## Target density of states near the Fermi level of WSiC2 (I-42d): search over the biaxial strain in the (001) plane

At which biaxial strain in the (001) plane does WSiC2 (I-42d) reach a density of states near the Fermi level of 0.608 states/eV per atom, within 0.004 states/eV per atom? This is answered with PBEsol calculations in the unnamed code. Only the settings -2, -1, 0, +1 and +2 % are available for calculation.

The first run, at +1 %, gives 0.651 states/eV per atom.

The value is too high. The direction is not yet known, so a further run is made at 0 %. It yields 0.625 states/eV per atom.

From a straight line through the last two results, the target lies at about -0.7 %. The next run is at -1 % and gives 0.609 states/eV per atom.

This is within the tolerance. The search is complete.